This search looks among 12 crystals of space group P-4m2 that contain oxygen for one whose lattice parameter a equals 3.3697 Å, within 0.0090 Å. Candidates are calculated one after the other with AM05 in VASP 6.6.1.

The mean atomic mass of each candidate is already known and is listed below.

| candidate | mean atomic mass (u) |
|---|---|
| ZrHfO4 | 55.6 |
| HfTi3O8 | 37.5 |
| LaTaO4 | 64.0 |
| YTaO4 | 55.6 |
| HfV3O8 | 38.3 |
| NbAlO4 | 30.6 |
| LaNbO4 | 49.3 |
| YNbO4 | 41.0 |
| LuNbO4 | 55.3 |
| NbGaO4 | 37.8 |
| LuTaO4 | 70.0 |
| NbInO4 | 45.3 |

Previous results for crystals of space group P-4m2 that contain oxygen point to a common trend, in which candidates with a higher mean atomic mass mostly have a larger lattice parameter a. This trend is used to pick the next candidate.

The first candidate is LaNbO4, with a calculated lattice parameter a of 3.6043 Å. Since the value is too high, a candidate with a lower mean atomic mass is chosen next. This is NbAlO4, whose mean atomic mass is 30.6 u, and its result is 3.3768 Å. That meets the target of 3.3697 Å within the tolerance, and the search stops after two runs.